Which of 13 crystals of three elements has a band gap of 5.2 eV, within 0.2 eV? We calculate the band gap one candidate at a time with evGW@r2SCAN in VASP 6.6.1. We relax the crystal structures with HSE06 before these calculations.

The following table gives the mean atomic mass, known in advance, for each candidate.

```
candidate         structure  mean atomic mass (u)
KNbO3      cubic perovskite                    36
LiNbO3                  R3c                    30
LiGaS2                I-42d                    35
ScInO3               Pmn2_1                    42
YBiO3                 P-3m1                    69
LiScO2                 R-3m                    21
TiSnO4                I-4m2                    38
Ga4SbAs3                 Pm                    78
BaSr3O4               Pm-3m                    58
ScAgO2                 R-3m                    46
MgGeP2                I-42d                    40
GeSnC2                P-4m2                    54
MgBe2N2               P-3m1                    14
```

Among crystals of three elements, a higher mean atomic mass mostly goes with a smaller band gap, according to earlier results. This guides which candidate we try.

The first candidate is MgBe2N2, and its band gap comes out as 6.3 eV. We need a lower result, so we take LiScO2, with a higher mean atomic mass of 21 u. The calculation gives 6.3 eV. Too high, so we pick LiNbO3, with a higher mean atomic mass of 30 u, and get 6.0 eV. From the last two points, a straight line gave about 54 u for the mean atomic mass at the target. GeSnC2, with 54 u, was nearest among those left and gave 1.8 eV. Fitting a straight line to the last two results gives about 35 u for the mean atomic mass. The closest candidate left is LiGaS2 (35 u), which yields 5.4 eV. This crystal matches the target of 5.2 eV, and the search ends.